Ba2HfTiO6 (P4/mmm): adjusting biaxial strain in the (100) plane to reach a chosen in-plane stress

Goal: find the biaxial strain in the (100) plane at which the in-plane stress of Ba2HfTiO6 (P4/mmm) reaches 5.0 GPa, within 0.6 GPa. We run PET-OMAD-S calculations in UPET. The setup allows runs at -1.6, -0.8, +0.8 and +1.6 % and at no other settings.

We start at -1.6 % and get -5.9 GPa. We know that more stretching needs more tensile stress. With the value too low, the next setting is +0.8 %, and it returns 2.7 GPa.

A straight line through the last two runs reaches the target at about +1.44 %. The nearest available setting is +1.6 %, and it gives 5.2 GPa. That lies close enough to 5.0 GPa, and the search ends after three runs.